Among 15 crystals of two elements, one with an estimated Vickers hardness of 14 GPa within 1 GPa is sought. PBE calculations in GPAW 26.7.0 treat one candidate at a time. The following values of mean nearest-neighbour distance come from earlier calculations on the candidates.

| candidate | structure | mean nearest-neighbour distance (Å) |
|---|---|---|
| InN | zinc blende | 2.182 |
| BAs | zinc blende | 2.085 |
| Si3C | P-4m2 | 2.072 |
| SiGe | wurtzite | 2.425 |
| Si3Ge | P-4m2 | 2.390 |
| InN | wurtzite | 2.179 |
| Ge3N4 | Fd-3m | 1.948 |
| InSb | wurtzite | 2.860 |
| Sn3N4 | Fd-3m | 2.140 |
| Si3N4 | Fd-3m | 1.822 |
| GeSn | zinc blende | 2.687 |
| SiGe | zinc blende | 2.430 |
| Si2Ge | I4_1/amd | 2.395 |
| Si7Ge | P-4m2 | 2.380 |
| SiGe7 | P-43m | 2.464 |

The candidates are crystals of two elements. Earlier results for crystals of two elements indicate that a larger mean nearest-neighbour distance mostly comes with a lower estimated Vickers hardness, and this guides which candidate is tried. The search begins with Si2Ge, whose estimated Vickers hardness comes out at 9 GPa. The next candidate, InN (wurtzite), has a smaller mean nearest-neighbour distance of 2.179 Å and gives 8 GPa. Contrary to the rule of thumb, InN (wurtzite) moves the result away from the target, which shows that the mean nearest-neighbour distance is not the only factor. The search continues. The next candidate, Ge3N4, has a smaller mean nearest-neighbour distance of 1.948 Å and gives 24 GPa. A straight line through the last two results puts the target at a mean nearest-neighbour distance of about 2.092 Å. BAs comes nearest among those left (2.085 Å) and gives 19 GPa. The result exceeds the target. Next is Sn3N4, whose mean nearest-neighbour distance is larger at 2.140 Å, and it gives 14 GPa. This matches the target of 14 GPa within the tolerance, so the crystal is the one looked for.